Finding the pressure at which CaClF (P4/nmm) reaches a given density

At which pressure does CaClF (P4/nmm) have a density of 3.415 g/cm³, within 0.010 g/cm³? The calculations below, done with PBEsol in Quantum ESPRESSO, answer this. Runs are possible only at 0, 2, 4 and 6 GPa.

The first run, at 4 GPa, gives 3.331 g/cm³.
The value so far is too low. Since pressure raises the density, the next run was 6 GPa, which gave 3.411 g/cm³.
That is within the tolerance of the target, so the search ends here.